### Searching among films that contain silicon for a crystal with a given minimum direct gap

Problem: which of 11 films that contain silicon has a minimum direct gap of 3.689 eV, within 0.100 eV? I calculate the minimum direct gap with LDA in GPAW, one candidate at a time. From earlier calculations, the candidates have the following mean nearest-neighbour distances.

```
candidate,crystal structure,film,mean nearest-neighbour distance (Å)
SiGeN2O(010),Cc,8.4 Å,1.68
Si2Ge2SnC(100),Imm2,3.8 Å,2.03
LiZrSiP(100),P4/nmm,3.5 Å,2.39
SiSe2O6(010),P2_1/c,6.5 Å,1.76
Si3Ge2C(11-20),P3m1,3.6 Å,2.07
MgSiO3(001),Pnma,9.5 Å,1.80
ZrSiO4(110),I4_1/amd,9.3 Å,1.71
Si2GeSnC2(11-20),P3m1,3.5 Å,1.91
Ge2SiN4(010),P2_1/m,7.5 Å,1.74
Si2GeC(100),Pmn2_1,10.1 Å,1.98
SiO2(001),P4_12_12,6.9 Å,1.58
```

Earlier results for films that contain silicon show that those with a larger mean nearest-neighbour distance mostly have a smaller minimum direct gap. I use this to choose the next candidate.

I begin with ZrSiO4(110) and get a minimum direct gap of 4.474 eV. To bring the value down I need a larger mean nearest-neighbour distance, so I calculate MgSiO3(001) (1.80 Å) and find 3.632 eV. That matches the target of 3.689 eV within the tolerance, so I stop here.